Target: volume per atom of YC2 (I4/mmm) at 12.730 Å³ ± 0.060 Å³. Variable: pressure. Method r2SCAN, program unnamed. Runs are available only at 0, 3, 6 and 12 GPa.

First run at 0 GPa gives 13.928 Å³.

The result is too high, and pressure lowers the volume per atom. That points to 3 GPa, which was run next and gives 13.585 Å³.

A line through the last two results gives about 10.5 GPa. Nearest setting is 12 GPa, result 12.767 Å³.

That meets the tolerance. No further runs needed.